Target: mean nearest-neighbour distance of InAlSb2 (P-4m2) equal to 2.7196 Å, within 0.0006 Å. The strain along [100] under uniaxial stress needed is found from PET-MAD-S 1.6 calculations in UPET. The available settings are limited to -1, -0.5, 0, +0.5 and +1 %.

A first run at 0 % gives 2.7207 Å. Because stretching a crystal usually moves its atoms apart, and the value obtained so far is too high, the search was moved to −0.5 %. This run gave 2.7179 Å. Neither −0.5 % nor 0 % gives a result within the tolerance, although the target of 2.7196 Å lies between their results and no setting exists between the two. Closest result: 2.7207 Å, for 0 %. The target would be reached at about −0.20 % on a straight line between the two results.